## The minimum direct gap across crystals of space group I-4: a search for one value

Which of 11 crystals of space group I-4 has a minimum direct gap of 2.759 eV, within 0.100 eV? We calculate the minimum direct gap with PBE+D3(BJ) in SIESTA 5.4.2, one candidate at a time. The next table collects the mean nearest-neighbour distance for each candidate, as found in earlier calculations.

| candidate | mean nearest-neighbour distance (Å) |
|---|---|
| Al2CdTe4 | 2.67 |
| Cu2ZnSnS4 | 2.32 |
| In2CdTe4 | 2.84 |
| La4MgHgSe8 | 2.86 |
| LiAlSi2N4 | 1.80 |
| Ga2CdTe4 | 2.69 |
| CaLa4HgSe8 | 2.94 |
| SrLa4HgSe8 | 2.97 |
| BPO4 | 1.49 |
| AlInCu2S4 | 2.31 |
| AlAgSi2N4 | 1.84 |

The choice follows a trend seen in earlier results for crystals of space group I-4. Those with a larger mean nearest-neighbour distance mostly have a smaller minimum direct gap.

Our first choice, LiAlSi2N4, yields 3.588 eV. Too high. A larger mean nearest-neighbour distance should help, so we try AlAgSi2N4 (1.84 Å) and get 2.783 eV. With this crystal the search is complete after two runs, since it is the one we are looking for.